# Finding the pressure that gives LiH (rock salt) a chosen volume per atom

The question here is which pressure brings the volume per atom of LiH (rock salt) to 5.67 Å³, with a tolerance of 0.10 Å³. The runs were done with PBEsol in VASP. We can run the calculations at 0, 5, 10 and 20 GPa, and at no other settings.

We start at 0 GPa and obtain 7.84 Å³. The current result is too high. We know that pressure lowers the volume per atom, so we move to 5 GPa, and the value there is 7.02 Å³. A straight line through the two latest results hits the target at about 13.2 GPa. The closest setting is 10 GPa, with a result of 6.48 Å³. From the last two runs, a linear estimate places the target at about 17.5 GPa. At 20 GPa, the nearest available setting, we obtain 5.74 Å³. That is close enough to the target of 5.67 Å³, and the search stops.